Which of the crystals with the rock-salt structure comes closest to a target density

To find a crystal among 15 crystals with the rock-salt structure with a density of 7.0 g/cm³ (within 0.3 g/cm³), I calculated candidates one at a time using WC in ABINIT.

Below is the mean atomic mass of each candidate, which is known in advance.

```
candidate  mean atomic mass (u)
PdH                        53.7
GeTe                      100.1
TiC                        29.9
PbS                       119.6
LiCl                       21.2
HfC                        95.3
NbP                        61.9
NaCl                       29.2
MgS                        28.2
ZnO                        40.7
SnTe                      123.2
GeSe                       75.8
TlCl                      119.9
InN                        64.4
MgO                        20.2
```

For crystals with the rock-salt structure, earlier results suggest that a higher mean atomic mass usually comes with a higher density, so the choice follows that trend. I began with HfC and got a density of 12.9 g/cm³. Too high. Moving to a lower mean atomic mass, the next candidate is MgO at 20.2 u, giving 3.6 g/cm³. From a linear estimate, the target should be near a mean atomic mass of 47.7 u. Among the remaining crystals, PdH (53.7 u) is closest and gives 10.5 g/cm³. Based on a straight line through the previous two results, a mean atomic mass of about 36.7 u should do it. That makes ZnO (40.7 u) the best choice left, and it gives 7.0 g/cm³. With that, the search is over, since this crystal meets the target within tolerance.